Target: a mean nearest-neighbour distance of 2.487 Å within 0.001 Å for TaS2 (single layer). Variable: biaxial strain in its plane. Calculations: MACE-MPA-0, MACE. Given: calculations can be carried out at 0, +1, +2 and +4 % and at no intermediate or further setting.

Run 1 (0 %): 2.481 Å. The value is too low. Given that stretching a crystal usually moves its atoms apart, the appropriate next setting is +2 %. The run with +2 % gives 2.493 Å. Estimate (straight line, last two runs): +1.0 %. Available setting closest to it: +1 %, with 2.487 Å. The result lies within the tolerance around the target 2.487 Å. The search stops after three runs.